Using PBE in ABINIT, we calculate the band gap of 16 crystals that contain selenium one by one until one comes within 0.1 eV of 1.0 eV. These calculations start from structures that had already been relaxed with PBEsol.

The mean atomic mass is already known for every candidate, as listed below.

```
candidate      structure  mean atomic mass (u)
Mg4TeSe3           P-43m                  57.7
Cd5SeS4            I-4m2                  76.9
K2VAgSe4            Fddd                  69.1
Cd2SeS              P3m1                  84.0
MgSe           rock salt                  51.6
Pb5TeSe4            C2/m                 147.9
GePbSeS              R3m                  97.7
AlGaAg2Se4           I-4                  78.5
Ti2SeS            Pmc2_1                  51.7
Bi4Se3              R-3m                 153.3
CdPbTeSe            P3m1                 131.5
Cd5HgSe6            P3m1                 103.0
Cd2SeS            P4/mmm                  84.0
Zn3Be3Te2Se3S       P31m                  62.3
BePb3SeS3            R3m                 100.7
CdPb3Se3S            R3m                 125.4
```

For crystals that contain selenium, earlier results suggest that the mean atomic mass and the band gap tend to move in opposite directions: a higher mean atomic mass mostly means a smaller band gap. That guides which candidate to try.

The first candidate, Cd5HgSe6, gives 0.2 eV. The result is below the target, so we move to a lower mean atomic mass and try K2VAgSe4, at 69.1 u. It gives 1.0 eV. This is close enough to the target of 1.0 eV, so the search ends with this crystal after two runs.